Looking through crystals that contain lanthanum for the right band gap

Here is the search for a band gap of 2.44 eV, within 0.10 eV, among 13 crystals that contain lanthanum. Each candidate was calculated in turn with PBE in ABINIT. Earlier calculations already give the mean nearest-neighbour distance of every candidate, listed below.

```
candidate           mean nearest-neighbour distance (Å)
LaScAl2O6 (P-3m1)                                 1.945
La2WO6 (R-3)                                      2.029
LaYO3 (P3m1)                                      2.332
LaNbSi2O8 (I-4m2)                                 1.753
La2MoO6 (R-3)                                     2.023
LaYAl4 (F-43m)                                    2.999
LaAlO3 (P3m1)                                     2.039
LaCuO2 (R-3m)                                     1.978
LaRu2Si2 (I4/mmm)                                 2.571
LaIr2Si2 (I4/mmm)                                 2.586
LaBe2N2Cl (P-6m2)                                 2.063
LaScO3 (P3m1)                                     2.192
Ba2LaTaO6 (P4/mmm)                                2.284
```

For crystals that contain lanthanum, previous results suggest that the mean nearest-neighbour distance and the band gap mostly move in opposite directions. Candidates with a larger mean nearest-neighbour distance should therefore have a smaller band gap, and I chose on that basis.

1. The first candidate was LaRu2Si2, and its band gap came out as 0.00 eV.
2. Too low, so I picked La2MoO6, whose mean nearest-neighbour distance of 2.023 Å is smaller. Its result was 2.41 eV.

This one fits, and the search ended after two runs.